### Sifting through crystals that contain hydrogen in pursuit of a given static permittivity

Among 11 crystals that contain hydrogen, is there one whose static permittivity comes to 16.14, within 0.40? The static permittivity of each candidate is worked out in turn, using PBE in VASP. Earlier calculations already give the minimum direct gap of each candidate, as the table below shows.

| candidate | minimum direct gap (eV) |
|---|---|
| Sr2H3I (P-3m1) | 2.69 |
| Li4PH (I4_1/a) | 1.67 |
| BaHBr (P4/nmm) | 3.21 |
| Li4AsH (I4_1/a) | 1.41 |
| CsAsH2O4 (P2_1) | 3.91 |
| K2PtH6 (Fm-3m) | 4.13 |
| SrHCl (P4/nmm) | 4.04 |
| YHSe (P-6m2) | 1.91 |
| Na2HCl (R-3m) | 4.07 |
| Li4H3BrO3 (P2_1/m) | 4.56 |
| ScHF2 (P4/mmm) | 2.97 |

The choice is guided by what earlier results show for crystals that contain hydrogen: those with a larger minimum direct gap mostly have a lower static permittivity. Beginning with Na2HCl, we obtain a static permittivity of 10.13. The last result is too low. Going to a smaller minimum direct gap means Sr2H3I, with 2.69 eV, and its result is 12.62. Too low, so we turn to a smaller minimum direct gap, choosing YHSe (1.91 eV), which gives 14.57. The result falls short, pointing to a crystal with a smaller minimum direct gap. We take Li4AsH, at 1.41 eV, and obtain 19.84. A straight line through the last two points suggests a minimum direct gap near 1.76 eV. Of those left, Li4PH (1.67 eV) comes closest, and yields 16.05. This crystal is the one the search set out to find.